**Electron affinity as a criterion for choosing among films with (11-20) faces**

Calculations with vdW-DF-cx in SIESTA 5.4.2 are made, one candidate after another, to find which of 8 films with (11-20) faces reaches an electron affinity of 3.3 eV within 0.1 eV. Before these calculations, the structures were relaxed with a different method, r2SCAN. Listed below is the band gap of each candidate, as found in earlier calculations.

```
candidate	crystal structure	film	band gap (eV)
MgZnSeS(11-20)	R3m	8.0 Å	2.812
GaInP2(11-20)	P3m1	8.0 Å	1.697
SiGeSn(11-20)	P3m1	6.2 Å, H-capped	1.424
GaBN2(11-20)	P3m1	8.6 Å	2.185
Al2GaIn2As5(11-20)	R3m	6.2 Å	0.500
ScAl3N4(11-20)	P3m1	8.0 Å	2.543
Al4SbAs2P(11-20)	P3m1	8.2 Å	1.409
InP(11-20)	wurtzite	6.3 Å	1.292
```

Within films with (11-20) faces, earlier calculations show that a smaller electron affinity mostly accompanies a larger band gap. Candidates are chosen with this in mind.

The search begins with ScAl3N4(11-20). Its electron affinity is calculated to be 2.3 eV. Being too low, this result points to a crystal with a smaller band gap. The choice falls on SiGeSn(11-20) (1.424 eV), which yields 3.2 eV. Since this result is within the tolerance, the crystal in question is the one looked for.